For SiGe5N8 (Pm), the biaxial strain in the (001) plane is sought at which the mean nearest-neighbour distance comes to 1.815 Å within 0.001 Å. The runs use r2SCAN in VASP 6.6.1. Calculations are available only at the following settings: -0.8, 0, +0.8 and +1.6 %.

At 0 %, the first run yields 1.805 Å. It is known that stretching a crystal usually moves its atoms apart. As the value is too low, the search moves to +0.8 % and obtains 1.810 Å.

A straight line through the two latest runs gives about +1.60 %. Rounded to the nearest setting, +1.6 %, the run yields 1.815 Å. The value falls inside the tolerance around the target, 1.815 Å, and the search ends.